This report covers a search among 9 crystals that contain indium for a band gap of 0.34 eV within 0.02 eV. Each candidate is calculated separately with LDA in VASP 6.6.1.

For each candidate, the volume per atom from earlier calculations is as follows.

```json
[
  {"candidate": "AlIn3N4 (P3m1)", "volume per atom (Å³)": 13.9},
  {"candidate": "AlGa6InAs8 (I-42m)", "volume per atom (Å³)": 22.8},
  {"candidate": "GaIn5As6 (Pm)", "volume per atom (Å³)": 26.6},
  {"candidate": "GaInCd3SnO8 (Cm)", "volume per atom (Å³)": 13.1},
  {"candidate": "BaInH3 (cubic perovskite)", "volume per atom (Å³)": 14.7},
  {"candidate": "AlIn3As3P (R3m)", "volume per atom (Å³)": 25.5},
  {"candidate": "Sc3Al3In5BN12 (P31m)", "volume per atom (Å³)": 12.6},
  {"candidate": "AlIn2As3 (P3m1)", "volume per atom (Å³)": 25.7},
  {"candidate": "In3Cu3Sb2 (Pmm2)", "volume per atom (Å³)": 20.5}
]
```

Among crystals that contain indium, a larger volume per atom has mostly gone with a smaller band gap in earlier results, and the search uses this to choose the next candidate.

First candidate: GaInCd3SnO8. Calculated band gap: 0.39 eV. Above target. The next candidate, AlIn3N4, has a larger volume per atom of 13.9 Å³ and returns 0.35 eV. The search ends here with this crystal. Total: two runs.